## The biaxial strain in the (0001) plane at which HfMoTe2S2 (P3m1) attains a given volume per atom

A search was made for the biaxial strain in the (0001) plane at which the volume per atom of HfMoTe2S2 (P3m1) equals 23.756 Å³ to within 0.050 Å³, using rev-vdW-DF2 as implemented in VASP 6.6.1. Only the settings -1.6, -0.8, 0, +0.8 and +1.6 % can be examined, as the runs are restricted to these values.

The value obtained at -0.8 %, the starting point, is 23.062 Å³.

It is known that stretching a crystal usually gives it more volume. As the result so far was too low, the search continued with +0.8 %, yielding 23.523 Å³.

From the last two runs, a linear estimate puts the target at roughly +1.61 %. The closest setting that can be used is +1.6 %, where the value is 23.743 Å³.

That result falls within the tolerance, which brought the search to an end.